One candidate at a time, r2SCAN+rVV10 runs in the unnamed plane-wave code look for a crystal among 9 crystals that contain fluorine with a band gap of 3.12 eV, within 0.09 eV. The structures were relaxed beforehand with PBE, a different method. Already known for all candidates is the mean atomic mass:

| candidate | structure | mean atomic mass (u) |
|---|---|---|
| MnPtF6 | R-3 | 46 |
| CaMnF4 | I4/mcm | 29 |
| MnZnF4 | P4/mmm | 33 |
| MgMnF4 | P4/mmm | 26 |
| SrMnF4 | I4/mcm | 36 |
| FeF2 | rutile | 31 |
| NiPtF6 | R-3 | 46 |
| PdPtF6 | R-3 | 52 |
| ZnPtF6 | R-3 | 47 |

Among crystals that contain fluorine, those whose mean atomic mass is higher have mostly shown a smaller band gap in earlier results. The search uses this as a guide.

1. The search starts with ZnPtF6, which gives 2.48 eV.
2. To go up, the next choice is MnPtF6, whose mean atomic mass of 46 u is lower. It gives 0.93 eV.
3. The result for MnPtF6 moved away from the target, against the rule of thumb, so mean atomic mass is not all that counts. The search goes on. Since the result falls short of the target, the next candidate is chosen with a lower mean atomic mass. This is MgMnF4, with a mean atomic mass of 26 u, and its calculation yields 3.32 eV.
4. The linear estimate from the last two results is a mean atomic mass of about 28 u. The closest remaining candidate is CaMnF4, at 29 u: 3.15 eV.

The result meets the target of 3.12 eV, which ends the search with this crystal.